Minimum direct gap of RbPb2I5 (I4/mcm) as a function of pressure

The minimum direct gap of RbPb2I5 (I4/mcm) depends on the pressure. The setting at which it reaches 3.21 eV, within 0.03 eV, is located here by calculations with PBE0@PBE in GPAW 26.7.0. Structural relaxation preceded these calculations and was carried out with PBEsol. The available settings are restricted to 0, 2, 4 and 6 GPa, and no intermediate values can be computed.

Starting at 6 GPa, one obtains 2.81 eV.

The search began at a setting at the edge of the range, where the value proved too low. This leaves settings on a single side, of which 2 GPa comes next. Its result is 3.23 eV.

The result is thus close enough to the target, and the search is complete after two runs.